At what volume per atom does the pressure of Hf (Pm-3m) reach -5.3 GPa, to within 0.7 GPa? We answer this with calculations using r2SCAN in VASP 6.6.1. Runs are available only at 22.44, 23.415, 23.523, 24.271, 26.342 and 27.318 Å³, and no intermediate settings may be used.

Starting at 27.318 Å³, we find -7.4 GPa. So far the value is too low. Since a smaller volume means a higher pressure, the next setting should lie on the side that corrects this, and we therefore try 24.271 Å³, which gives -0.3 GPa. Drawing a straight line through the last two results, we expect the target near 26.42 Å³. We therefore run at 26.342 Å³, the closest setting available, and obtain -5.5 GPa. This is within the tolerance of the target, so the search ends here.